Task: tune the share of Al replaced by Ti until AlN (rock salt) has a longitudinal speed of sound of 11.8 km/s, within 0.1 km/s. All runs are PBEsol in VASP. The available settings are limited to 0, 25, 50, 75 and 100 %, and the answer must be sought among these.

At 100 % the first run comes out at 10.2 km/s.

First run was at the edge of the available settings, and the value fell short. That leaves only settings on one side to try. Running 50 % next: 10.6 km/s.

Still not there, though the direction is right. At 25 % we get 11.0 km/s.

The last step helped but didn't reach the target. Next, 0 %, with 11.8 km/s.

That matches 11.8 km/s within the tolerance. Search finished.